Among 10 crystals of space group Pm, we look for one with a volume per atom of 30.756 Å³ within 0.700 Å³. PET-OMat-S+D3(BJ) calculations in UPET 0.3.1 handle one candidate after the other. Each candidate comes with a known mean atomic mass, listed below.

| candidate | mean atomic mass (u) |
|---|---|
| Al8Se5S3 | 44.2 |
| Mg4Zn4Te5Se3 | 77.1 |
| AlIn3SbAsP2 | 78.8 |
| Ta3B3N8 | 49.1 |
| Bi3As5Te6 | 126.2 |
| TaNbAs2O10 | 41.7 |
| Mg3HgSe4 | 73.7 |
| In8As5P3 | 86.6 |
| Bi5As3Te6 | 145.4 |
| Ga2In6Se5S3 | 82.5 |

This trend holds for crystals of space group Pm in earlier results: as the mean atomic mass gets higher, the volume per atom mostly gets larger. It guides which candidate comes next.

The first candidate is Mg3HgSe4, with a volume per atom of 26.735 Å³.

Since the value is too low, we move to a higher mean atomic mass and calculate In8As5P3 (86.6 u), which yields 27.422 Å³.

Too low, so we choose Bi3As5Te6, whose mean atomic mass is higher at 126.2 u. Its result is 28.499 Å³.

To raise the value, the next candidate is Bi5As3Te6, with a higher mean atomic mass of 145.4 u. It gives 30.526 Å³.

This crystal meets the target, and the search ends.